The mean nearest-neighbour distance of SiGe (wurtzite) was calculated with CP2K at the LDA level for several values of the strain along [11-20] under uniaxial stress, until a value of 2.3702 Å was reached within 0.0003 Å. The available settings are restricted to -1.2, 0, +1.2 and +2.4 %.

At 0 %, a value of 2.3686 Å was obtained. The value obtained so far was too low. Since stretching a crystal usually moves its atoms apart, the search moved to +1.2 %, which gave 2.3694 Å. A linear estimate from the previous two runs suggests +2.4 %. Accordingly, +2.4 % was chosen as the nearest available setting, yielding 2.3701 Å. This result agrees with the target within the tolerance, so that no further runs were required.